### Finding the pressure that gives GaN (wurtzite) the wanted volume per atom

We look for the pressure that gives GaN (wurtzite) a volume per atom of 11.332 Å³, within 0.020 Å³. Each run is a PBEsol calculation in ABINIT 10.8.3. You can run the calculation at 0, 1.5, 3, 4.5 and 6 GPa, but at no other setting.

We start at 6 GPa. The result is 11.082 Å³. With 3 GPa we get 11.243 Å³. We chose this setting because the last value was too low and pressure lowers the volume per atom. A straight line through the last two points crosses the target near 1.3 GPa. The closest setting we can run is 1.5 GPa. It gives 11.329 Å³. That meets the target of 11.332 Å³. No more runs are needed.

For reference, the table below lists the runs in the order in which they were carried out.

```
pressure (GPa)  volume per atom (Å³)
6                             11.082
3                             11.243
1.5                           11.329
```